Finding a crystal with a chosen Debye temperature among crystals of four elements

The question is which of 10 crystals of four elements has a Debye temperature of 247.98 K, within 9.00 K. I calculate the Debye temperature for one candidate at a time with MACE-MPA-0 in MACE.

The table below lists the volume per atom of each candidate, taken from earlier calculations.

\begin{tabular}{lrr}
\hline
candidate & structure & volume per atom (Å³) \\
\hline
La4Mn3RuSi4 & Pmm2 & 21.19 \\
ZrHfCoP & P2\_1/m & 16.29 \\
Mg2ZnCd5O8 & Cm & 15.06 \\
BaNaCuO2 & C2/c & 17.94 \\
TaNb2Co8Mo & P-4m2 & 12.60 \\
ZrHf2Nb3N6 & P3m1 & 11.42 \\
Mn2Ni4AuPd & Pmmm & 13.10 \\
BaSrI2O & Ima2 & 35.16 \\
Na2TaNbO6 & R-3 & 12.31 \\
La2AlGaO6 & C2/m & 11.65 \\
\hline
\end{tabular}

I guide the choice by a trend seen in earlier results for crystals of four elements: those with a larger volume per atom mostly have a lower Debye temperature.

I begin with La2AlGaO6 and obtain a Debye temperature of 443.88 K. With the result above the target, I go to a larger volume per atom and calculate La4Mn3RuSi4 (21.19 Å³). It gives 244.32 K. That matches the target of 247.98 K within the tolerance, and I stop after two runs.